The aim is to find the pressure at which the mean nearest-neighbour distance of HgSe (rock salt) reaches 2.8331 Å, within 0.0040 Å. Calculations with PBEsol in GPAW 26.7.0 are used to answer this. Runs can be performed at 0, 1.5, 3, 4.5 and 6 GPa, and at no settings in between.

The first run, at 0 GPa, gives 2.8404 Å. At this point the result is too high. It is known that pressure usually brings the atoms closer together. This points the search toward 1.5 GPa, where the value is 2.8217 Å. Both neighbouring settings, 0 GPa and 1.5 GPa, miss the tolerance, although the target of 2.8331 Å lies between their results. The search therefore reports 0 GPa as the closest, with 2.8404 Å. Interpolating linearly between the two results gives an estimate of about 0.6 GPa.